# Search over pressure for the lattice parameter c of ZnS (R3m)

The question was at which pressure the lattice parameter c of ZnS (R3m) reached 45.9878 Å, within 0.0500 Å. It was answered with Stillinger-Weber calculations in LAMMPS. Runs were available for 0, 3, 6 and 9 GPa, and only for these.

A first run was made at 0 GPa. It gave 46.8107 Å. The result up to this point was too high, and pressure usually shortens the lattice parameters. The search accordingly moved to 3 GPa, where the value was 46.3413 Å. A linear estimate from the last two runs put the target at about 5.3 GPa. The run was made at 6 GPa, the closest setting available, and gave 46.0221 Å. With this the target of 45.9878 Å was met within the tolerance, and the search stopped.